At what number of layers does MgBr2 (CdI2 type) have a minimum direct gap of 4.268 eV, to within 0.020 eV? I find out with calculations in FLEUR, using LDA. Before these calculations I relaxed the crystal structures with a different method, PBE+D3(BJ). I can only run calculations at the following settings: 1, 2, 3 and 4 layers.

A first calculation at 3 layers yields 4.316 eV.

That is too high, and one run does not show which way to go, so I make a second run at 2 layers. It gives 4.400 eV.

Since the last step led away from the target, the next run is at 4 layers, on the other side. It gives 4.261 eV.

The result falls inside the tolerance, and I stop the search at this point.